Matching a required mean nearest-neighbour distance within crystals that contain sulfur

The task in this entry is to find, among 9 crystals that contain sulfur, one whose mean nearest-neighbour distance is 1.7428 Å within 0.0200 Å. Each candidate is calculated separately with PBE in ABINIT 10.8.3. Each candidate's mean atomic mass is given below. These values are known before the search starts.

| candidate | structure | mean atomic mass (u) |
|---|---|---|
| Cs2Ga2SO3 | R-3m | 61 |
| Zr2HfTiS8 | I-42m | 55 |
| MgZn2SeS2 | P3m1 | 50 |
| NaNbS2 | P6_3/mmc | 45 |
| Cs6S2ICl | P-6m2 | 102 |
| SrLi2Ta2S7 | I4/mmm | 57 |
| LiHS | Pcca | 13 |
| CdZnS2 | P3m1 | 60 |
| Li4GeS2O2 | Cmcm | 22 |

In earlier results for crystals that contain sulfur, crystals with a higher mean atomic mass mostly had a larger mean nearest-neighbour distance. I rely on this when picking the next candidate. I start with MgZn2SeS2 and obtain 2.4068 Å. To bring the value down I take Li4GeS2O2, whose mean atomic mass of 22 u is lower. It yields 2.0241 Å. Too high. I therefore pick LiHS, whose mean atomic mass is lower at 13 u, and obtain 1.7352 Å. With this result the crystal matches the target, and I stop.